Selecting from crystals that contain oxygen by effective electron mass

The question is which of 8 crystals that contain oxygen has an effective electron mass of 0.94 mₑ. A tolerance of 0.04 mₑ is allowed. Each candidate is calculated one at a time with LDA in CP2K 2026.2. The band gap of every candidate is known from earlier calculations. It is shown below.

| candidate | structure | band gap (eV) |
|---|---|---|
| LaYO3 | P3m1 | 3.949 |
| TiO2 | P6_422 | 3.400 |
| Y2O3 | P2_1/m | 2.624 |
| KCdCO3F | P-6m2 | 1.833 |
| SnO2 | P6_3mc | 1.355 |
| La2SnPbO6 | R-3 | 2.067 |
| Na4PbO3 | Cc | 2.087 |
| CaZn2O3 | P3m1 | 1.179 |

We limit the rule to crystals that contain oxygen. For these, earlier results show that a larger band gap mostly means a larger effective electron mass. The next candidate is chosen accordingly.

The first candidate is SnO2. Its effective electron mass comes out as 0.22 mₑ. This is too low. So a crystal with a larger band gap comes next. That is Y2O3, with a band gap of 2.624 eV. It gives 0.95 mₑ. That is the crystal we wanted. The search took two runs.